At which strain along [001] under uniaxial stress does the volume per atom of TiN (rock salt) reach 9.35 Å³, within 0.01 Å³? This is answered with PBEsol calculations in VASP. Only the following settings can be run: -0.8, 0, +0.8 and +1.6 %.

We start at 0 % and obtain 9.30 Å³. The value so far is too low. Since stretching a crystal usually gives it more volume, the next setting should lie on the side that corrects this, so the next run uses +0.8 %. It gives 9.35 Å³. Since this lies within the tolerance, the setting is accepted and the search ends.